**Searching among crystals of space group C2/m for a given formation energy**

The target is a formation energy of -3.224 eV/atom, within 0.100 eV/atom, among 15 crystals of space group C2/m. Each candidate is calculated separately with PBE in VASP.

The table lists the mean nearest-neighbour distance of each candidate from earlier calculations.

\begin{tabular}{lr}
\hline
candidate & mean nearest-neighbour distance (Å) \\
\hline
YAlO3 & 1.9784 \\
Li2Au3Sn & 2.8031 \\
Ti3Bi4O12 & 2.0005 \\
Ti2SiGe & 2.6178 \\
Ca2SnTeO6 & 2.1563 \\
Y3AlN4 & 2.3054 \\
La4PClO4 & 2.5225 \\
Y2Si2O7 & 1.7559 \\
NaLiTi2O4 & 2.0994 \\
Sb4TeSeO4 & 2.3090 \\
Ta4NbCrC4 & 2.1551 \\
HfNbV2O8 & 1.9903 \\
Fe4NiPd2Pt & 2.6195 \\
Al5Co2Rh3 & 2.5130 \\
TiNbMo2 & 2.7241 \\
\hline
\end{tabular}

In earlier results for crystals of space group C2/m, mean nearest-neighbour distance and formation energy mostly rise together, a larger mean nearest-neighbour distance coming with a higher formation energy. The next candidate is chosen accordingly.

The search starts with Al5Co2Rh3: -0.867 eV/atom. This is more than the target, which points toward a smaller mean nearest-neighbour distance. YAlO3, with 1.9784 Å, gives -3.139 eV/atom. This crystal is the one looked for, found after two runs.